# Tuning the change in volume per atom of Ti2Ni (Fd-3m) through the pressure

I wanted to find the pressure at which Ti2Ni (Fd-3m) has a change in volume per atom of −2.1 % (tolerance 0.2 %), so I ran LAMMPS with MEAM at several settings. Runs are possible only at 1.5, 3, 4.5 and 6 GPa.

At 4.5 GPa, the first result was −3.3 %. The value was below the target. Since a single run doesn't show the direction, I made a second one at 6 GPa, which gave −4.2 %. Following a straight line through the last two results, I expected the target near 2.5 GPa. So I tried 3 GPa, the nearest setting, and got −2.2 %. This meets the target of −2.1 % within the tolerance, and I ended the search after three runs.